Search over strain along [1-100] under uniaxial stress for a target minimum direct gap of SnSe2 (CdI2 type)

To find the strain along [1-100] under uniaxial stress giving SnSe2 (CdI2 type) a minimum direct gap of 1.40 eV (tolerance 0.02 eV), a series of G0W0@PBEsol calculations was run in VASP 6.6.1. The crystal structures had been relaxed with PBE+D3(BJ) before these calculations. Only the settings -2.25, -1.5, -0.75 and 0 % can be run.

The search starts at 0 %, with a result of 1.27 eV. Starting from an end setting gave a result that is too low. The search therefore proceeds in the one direction left open, to −0.75 %, where the result is 1.35 eV. The linear estimate is −1.22 %. The next run is therefore at −1.5 %, and it gives 1.43 eV. Of the available settings, −1.5 % and −0.75 % are neighbours whose results lie on either side of the target of 1.40 eV, both outside the tolerance. −1.5 % gives the closest value, 1.43 eV. The target would be reached at about −1.22 % on a straight line between the two results.